The question is which biaxial strain in the (110) plane gives HfCoSi (half-Heusler) a maximum atomic spin moment of 0.310 μB, within 0.005 μB. Runs at several settings with PBEsol in VASP 6.6.1 answer it. For reference, the available settings are -2.25, -1.5, -0.75 and 0 %, and no others.

The search starts at 0 %, with a result of 0.414 μB. A value above the target at the outermost setting leaves settings on one side only. The next, -1.5 %, yields 0.368 μB. The last step went the right way but not far enough, so the next run is at -2.25 %, further on. It gives 0.313 μB. This falls within the tolerance, so the search is complete.